Which of 9 crystals that contain nitrogen has a volume per atom of 11.449 Å³, within 0.080 Å³? To find out, we calculate the volume per atom with LDA in Quantum ESPRESSO, one candidate at a time. Here are the candidates with their mean atomic mass, which is known in advance.

| candidate | structure | mean atomic mass (u) |
|---|---|---|
| TaNb3C2N2 | Cm | 63.96 |
| HfTiNbN3 | P3m1 | 60.21 |
| MoN | P6_3mc | 54.98 |
| MgHfN2 | I4_1/amd | 57.70 |
| ZrHfSiN3 | P3m1 | 56.64 |
| GaB2PN2 | P3m1 | 25.06 |
| VN | WC type | 32.47 |
| Zr5Hf3N8 | P3m1 | 68.98 |
| TaWN2 | P-6m2 | 98.20 |

Among crystals that contain nitrogen, earlier results show that the volume per atom is mostly larger when the mean atomic mass is higher. This guided which candidate we tried.

1. The first candidate is HfTiNbN3, and its volume per atom comes out as 10.208 Å³.
2. This is too low, so we next take a crystal with a higher mean atomic mass: Zr5Hf3N8, whose mean atomic mass is 68.98 u. It gives 11.406 Å³.

This crystal is therefore the one we set out to find, with 11.449 Å³ as the target, and no further candidates needed checking.